We look for the biaxial strain in the (001) plane that brings the mean nearest-neighbour distance of TiTaNbCo9 (P4mm) to 2.509 Å, within 0.002 Å, using PBE calculations in GPAW. Only the settings -2, -1, 0, +1 and +2 % are available for runs.

A first run at +1 % yields 2.548 Å.

The result so far is too high. As stretching a crystal usually moves its atoms apart, the search moves to 0 %, which yields 2.546 Å.

The last step went the right way but not far enough. The next run, at -1 %, gives 2.534 Å.

By a straight line through the last two points, the target lies at about -3.1 %. -2 % is nearest and gives 2.509 Å.

At -2 % the value is 2.509 Å, which meets the target of 2.509 Å. The search took four runs.